To find out which biaxial strain in the (0001) plane gives AlBAs2 (R3m) a Poisson's ratio of 0.2351, within 0.0020, we carry out a series of PBEsol calculations in Quantum ESPRESSO. Calculations are available only at the following settings: -2.25, -1.5, -0.75 and 0 %.

At 0 %, the first run gives 0.2290.

The opening run was placed at the edge of the range of settings. Its result fell short of the target, which leaves only the settings on one side to explore. Moving to -0.75 % gives 0.2349.

With that, the target is met within the tolerance, and the search ends.